Which of the point defects in crystals that contain scandium has the wanted defect formation energy

The task is to find, among 12 point defects in crystals that contain scandium, one whose defect formation energy is -4.475 eV, within 0.700 eV. I calculate candidates one by one with PBEsol in VASP.

Here is the outward shift of the neighbours for each candidate, as known from earlier calculations.

```
candidate   crystal structure                                                    defect  mean outward shift of neighbours (Å)
ScZnGaO4                  R3m                              Zn vacancy, cell of 27 atoms                                  0.17
Y2Sc2AlN5                 R3m                 Y vacancy (site 2 of 2), cell of 29 atoms                                  0.16
Sc2BiClO4              P4/mmm                              Cl vacancy, cell of 31 atoms                                  0.00
YSc3InN5                  R3m          Y-on-Sc antisite (site 2 of 3), cell of 30 atoms                                  0.07
ScAl2BiO6                  R3                Al vacancy (site 2 of 2), cell of 39 atoms                                  0.15
ScInSb2Te6                  –  In-on-Sb antisite (site 1 of 2), sheet, cell of 20 atoms                                 -0.03
ScAl2InO6                  R3                       Al-on-In antisite, cell of 40 atoms                                 -0.16
ScInSi2O7                  C2                              Si vacancy, cell of 32 atoms                                  0.36
ScGaO3                    R3c                              Sc vacancy, cell of 39 atoms                                  0.18
ScAuGe                 P6_3mc                       Sc-on-Ge antisite, cell of 36 atoms                                  0.03
Sc2InN3                  C2/m                       Sc-on-In antisite, cell of 24 atoms                                 -0.05
Sc2CdO4                spinel                       Sc-on-Cd antisite, cell of 28 atoms                                 -0.16
```

Among point defects in crystals that contain scandium, a larger outward shift of the neighbours mostly goes with a higher defect formation energy, according to earlier results. That guides which candidate I try. The first candidate is the Si vacancy in ScInSi2O7, with a defect formation energy of 15.439 eV. Since the result lies above the target, I pick the Sc-on-In antisite in Sc2InN3, whose outward shift of the neighbours is smaller at -0.05 Å. It gives -4.609 eV. This meets the target -4.475 eV within the tolerance, and the search ends with this crystal.